Which of the 10 crystals of space group P-4m2 that contain oxygen has a density within 0.100 g/cm³ of 6.361 g/cm³? I calculated the candidates in turn with PBE, using VASP. The mean atomic mass is already known for all candidates:

```
candidate,mean atomic mass (u)
Rb3K3Au2O2,79.96
Mg3CdO4,31.17
Zr2NbSiO8,35.95
ZrSnO4,45.66
YNbO4,40.97
Li4Ti2SiGeO10,21.34
HfTi2WO8,48.84
Li4Zr2SiGeO10,26.16
Li4Hf2SiGeO10,35.86
ZrHf2GeO8,54.07
```

The choice of the next candidate is guided by earlier results for crystals of space group P-4m2 that contain oxygen, in which a higher mean atomic mass mostly coincided with a higher density.

The first candidate is Li4Ti2SiGeO10, with a calculated density of 3.268 g/cm³. The value is too low. Moving to a higher mean atomic mass, the next candidate was ZrHf2GeO8, with 54.07 u, and it gave 8.041 g/cm³. A linear estimate from the last two results points to a mean atomic mass near 42.55 u. The closest remaining candidate is YNbO4, at 40.97 u, which gives 5.806 g/cm³. Draw a straight line through the last two points. It reaches the target at a mean atomic mass of roughly 44.22 u. ZrSnO4, at 45.66 u, is the closest match left. It gives 6.412 g/cm³. This crystal is accordingly the one that was being looked for, and no further candidates need to be examined.